## Finding the pressure that gives SiO2 (P3_121) the wanted volume per atom

The task is to find the pressure that brings the volume per atom of SiO2 (P3_121) to 11.849 Å³, within 0.200 Å³, using PBE in CP2K. Our options for the calculation are 0, 5, 10 and 20 GPa. Any answer has to be one of these.

Starting with 0 GPa, the result is 13.120 Å³. So far the result is too high. We know that pressure lowers the volume per atom. That points us to 10 GPa, which comes out at 10.945 Å³.

From a linear estimate based on the last two runs, the target should be near 5.8 GPa, so the next run is at 5 GPa, the nearest available, giving 11.752 Å³. Close enough to 11.849 Å³, and the search ends after three runs.